This search covers 12 crystals that contain cadmium and targets a band gap of 3.168 eV within 0.080 eV. The band gap is calculated for each candidate in turn, with PBE in VASP 6.6.1.

From earlier calculations, the candidates have the following values of formation energy.

\begin{tabular}{lr}
\hline
candidate & formation energy (eV/atom) \\
\hline
CsLiCdF4 (P4/mmm) & -2.34 \\
MgZn2Cd3Hg2Te8 (C2) & -0.43 \\
CdO (wurtzite) & -1.01 \\
GaInCdSe4 (I-4) & -0.60 \\
InCd3 (R-3m) & 0.02 \\
CdPbCl4 (P4/mmm) & -1.02 \\
CaZnCdTe3 (P3m1) & -0.72 \\
Cd3Pb3Te3Se2S (Cm) & -0.41 \\
ZnCdTe2 (P4/mmm) & -0.19 \\
Cs2CdPbCl6 (P4/mmm) & -1.53 \\
Zn2Cd3HgSe6 (Cm) & -0.56 \\
ZnCd2Pd (Pmm2) & -0.21 \\
\hline
\end{tabular}

Among crystals that contain cadmium, a higher formation energy has mostly gone with a smaller band gap in earlier results. We use this to pick candidates.

Cd3Pb3Te3Se2S comes first, and its band gap is 0.206 eV.

Since the value falls short, we try CsLiCdF4, whose formation energy is lower at -2.34 eV/atom. It gives 3.148 eV.

That matches the target of 3.168 eV, so this is the crystal sought.